The question here is at which biaxial strain in the (001) plane the maximum zone-centre phonon frequency without LO shift of Mg3BN3 (P4/mmm) reaches 1784.86 cm⁻¹, within 1.00 cm⁻¹. We answer it with calculations using r2SCAN in VASP. Keep in mind that runs exist for -3, -2, -1 and 0 % only.

The search begins with a run at 0 %. The result is 1777.23 cm⁻¹.

With the first run at the edge of the range and its value too low, there is just one direction left. We continue with -2 % and obtain 1792.45 cm⁻¹.

A straight line through the last two runs reaches the target at about -1.0 %. The nearest setting available is -1 %, which gives 1784.65 cm⁻¹.

With this result the target of 1784.86 cm⁻¹ is met, and the search ends.